Search among crystals that contain scandium for a target density

Goal: among 13 crystals that contain scandium, a crystal with a density of 6.318 g/cm³ (within 0.100 g/cm³). Each candidate was run singly with rev-vdW-DF2 in VASP.

Candidates, with their mean atomic mass already known:

| candidate | structure | mean atomic mass (u) |
|---|---|---|
| ScGaGe2S5 | P3m1 | 46.7 |
| ScGe2BiTe5 | R3m | 115.2 |
| Sc3AlC | Pm-3m | 34.8 |
| ScB2N3 | P3m1 | 18.1 |
| Sc4PbTe7 | P-3m1 | 106.7 |
| ScSnSbTe4 | R3m | 113.7 |
| ScB3N4 | Pm | 16.7 |
| ScB3N4 | Imm2 | 16.7 |
| ScGe2SbTe5 | R3m | 105.6 |
| Sc6Al2O | Fm-3m | 37.7 |
| ScAlBN3 | P3m1 | 20.8 |
| ScBN2 | Pmma | 20.9 |
| ScGeSbTe3Se | Pm | 100.2 |

Among crystals that contain scandium, a higher mean atomic mass had mostly gone with a higher density in earlier results. The search was steered by this.

Run 1 was on ScB3N4 (Pm). The density came to 3.384 g/cm³. Too low, so a crystal with a higher mean atomic mass was taken next: Sc4PbTe7 (mean atomic mass 106.7 u). It gave 5.820 g/cm³. Since the value was too low, the next candidate needed a higher mean atomic mass. ScGe2BiTe5, at 115.2 u, was run and gave 6.315 g/cm³. Its result lay within the tolerance, so this was the crystal looked for. The search ended after three runs.